**Finding a crystal of the required maximum zone-centre phonon frequency without LO shift among crystals that contain indium**

Which of these 12 crystals that contain indium comes to a maximum zone-centre phonon frequency without LO shift of 366.83 cm⁻¹ within 20.00 cm⁻¹? Candidates are taken one at a time, with PET-OMAD-S calculations in UPET.

Values of bulk modulus already calculated for the candidates:

| candidate | bulk modulus (GPa) |
|---|---|
| AlIn4Sb5 (R3m) | 42 |
| Sc5InN6 (P2/m) | 198 |
| AlIn2SbAs2 (Imm2) | 53 |
| GaIn2Se3 (P-3m1) | 49 |
| Ga2InP3 (Imm2) | 73 |
| ZnInSbTe (R3m) | 43 |
| Sc2Ga2InN5 (C2/m) | 194 |
| GaInSbN (P3m1) | 68 |
| In6PN5 (P3m1) | 113 |
| InP (zinc blende) | 63 |
| Al2In2SbAs3 (Amm2) | 55 |
| InB5Sb5As (Cm) | 88 |

For crystals that contain indium, earlier data show a higher maximum zone-centre phonon frequency without LO shift mostly accompanying a higher bulk modulus. That trend informs which candidate comes next.

1. We begin with Sc5InN6. Its maximum zone-centre phonon frequency without LO shift is calculated as 638.34 cm⁻¹.
2. Too high. Moving to a lower bulk modulus, we try In6PN5 (113 GPa), which gives 557.36 cm⁻¹.
3. That is too high, so a crystal with a lower bulk modulus is next: Al2In2SbAs3, whose bulk modulus is 55 GPa. It gives 331.97 cm⁻¹.
4. A straight line through the last two results puts the target at a bulk modulus of about 64 GPa. Of those left, InP (63 GPa) is nearest, and it gives 294.91 cm⁻¹.
5. The rule of thumb fails for InP, whose result is further off than before. So more than bulk modulus is at work here. Carrying on. Since that is too low, Ga2InP3 is run next for its higher bulk modulus (73 GPa). It gives 364.12 cm⁻¹.

That matches the target of 366.83 cm⁻¹. Search closed after five runs.